At which pressure does the minimum direct gap of Mg3CdO4 (Pm-3m) come to 4.933 eV, within 0.020 eV? We answer this with HSE06@PBE calculations in GPAW. The geometry of each crystal was first relaxed with PBEsol. We can run the calculation at 0, 1.5, 3, 4.5 and 6 GPa, and at no other setting.

We start at 6 GPa. The result is 5.104 eV. An extreme setting was tried first. The value there is too high. Only one direction is left open. Setting 3 GPa is run next. It yields 4.942 eV. That lies within the tolerance. The search took two runs.